The question is which of 11 crystals that contain aluminium has a maximum zone-centre phonon frequency without LO shift of 355.26 cm⁻¹, to within 10.00 cm⁻¹. We answer it with PET-OMAD-S calculations in UPET 0.3.1, one candidate at a time.

Each candidate's mean atomic mass, known in advance, appears in the table below.

| candidate | structure | mean atomic mass (u) |
|---|---|---|
| TiAl2Ru3 | P-3m1 | 67.5 |
| TaAl2 | P6/mmm | 78.3 |
| Al2GaP2N | I-4m2 | 33.3 |
| ScAlInAs3 | Imm2 | 68.6 |
| Al2In3SbAs4 | Cm | 82.0 |
| AlN | zinc blende | 20.5 |
| Al3InSb2As2 | P-4m2 | 73.6 |
| Al2SbP | R3m | 51.7 |
| Al4SbP2N | Pmm2 | 38.2 |
| TiAlAu | half-Heusler | 90.6 |
| AlIn2Sb2P | Imm2 | 88.5 |

We rely on earlier results for crystals that contain aluminium, in which a higher mean atomic mass mostly accompanies a lower maximum zone-centre phonon frequency without LO shift, to select among the candidates. A first calculation for TiAlAu gives 283.10 cm⁻¹. This is too low, so we turn to a crystal with a lower mean atomic mass: TaAl2, with 78.3 u, gives 400.08 cm⁻¹. A linear estimate from the last two points suggests a mean atomic mass near 83.0 u. The closest remaining candidate is Al2In3SbAs4, at 82.0 u, giving 338.36 cm⁻¹. Search terminated without result. From the results so far and the search rule, the sought crystal should have a mean atomic mass between 78.3 u and 82.0 u. None of the untried candidates falls in this interval. Closest value obtained: 338.36 cm⁻¹, for Al2In3SbAs4.